For W2MoSe3S3 (Cm), what biaxial strain in the (001) plane gives a strain normal to the plane of -0.24 % within 0.05 %? Calculations with PET-OMat-S+D3(BJ), done in UPET, will tell us. Only a fixed set of settings is available for the runs, namely -1.6, -0.8, +0.8 and +1.6 %.

The first run, at -0.8 %, gives 0.25 %. The result so far is too high. Since a crystal that is stretched in a plane usually gets thinner across it, the next setting should lie on the side that corrects this, so we ran +1.6 %, which gave -0.50 %.

A linear estimate from the last two runs puts the target at roughly +0.77 %. The nearest setting available is +0.8 %, and the run there yields -0.25 %. That is close enough to the target of -0.24 %, and no further runs were needed. In total the search took three runs.